At what strain along [100] under uniaxial stress does the mean nearest-neighbour distance of Mn2PBr (Cm) come to 2.3919 Å, within 0.0010 Å? This is settled by calculations with PBE in GPAW. Calculations are available only at -2, -1, 0, +1 and +2 %.

Starting at 0 %, the result is 2.3972 Å. The result is too high, and because stretching a crystal usually moves its atoms apart, the search moves to −1 %, where the value is 2.3920 Å. This falls within the tolerance, which concludes the search.